This section searches 10 films that contain palladium for one whose electron affinity is 3.79 eV, within 0.06 eV. Each candidate is calculated separately with PBEsol in the unnamed plane-wave code.

The table below lists the mean nearest-neighbour distance of each candidate as obtained in earlier calculations.

| candidate | crystal structure | film | mean nearest-neighbour distance (Å) |
|---|---|---|---|
| PdS2(010) | Pbca | 5.6 Å | 2.15 |
| TiPdSi(110) | half-Heusler | 8.2 Å | 2.45 |
| PdSeS(010) | Pca2_1 | 5.7 Å | 2.27 |
| PdSe2(110) | Pa-3 | 4.5 Å | 2.38 |
| PdRuGe2(100) | P2_1 | 4.8 Å | 2.47 |
| ThPdSn(110) | half-Heusler | 9.5 Å | 2.78 |
| K4PdPt(11-20) | R-3m | 10.7 Å | 3.17 |
| TiPdSi2(010) | Pmc2_1 | 4.8 Å | 2.41 |
| PdPtTe4(010) | P2_1/c | 6.8 Å | 2.67 |
| ScPdSb(110) | half-Heusler | 8.9 Å | 2.64 |

The choice was guided by a trend found in earlier results for films that contain palladium: where the mean nearest-neighbour distance is larger, the electron affinity is mostly smaller.

Starting with ThPdSn(110), the calculated value is 3.36 eV. This result is too low, so a crystal with a smaller mean nearest-neighbour distance is taken next: ScPdSb(110), with 2.64 Å. It gives 3.79 eV. As the result lies within the tolerance, the search ended with this crystal.